To find the thickness of a film with (010) faces at which MgZnO2 (Pmc2_1) had an electron affinity of 3.506 eV, within 0.010 eV, a series of PBEsol calculations was run in the unnamed code. Runs could be performed only at 5.6, 11.2, 16.8 and 22.4 Å.

Starting at 22.4 Å, the first result was 3.549 eV.
Since the first run was at the limit of the range and gave too high a value, every remaining candidate lay on one side of it. The following run used 16.8 Å and returned 3.505 eV.
The result lay within the tolerance of the target, so the search for 3.506 eV was complete after two runs.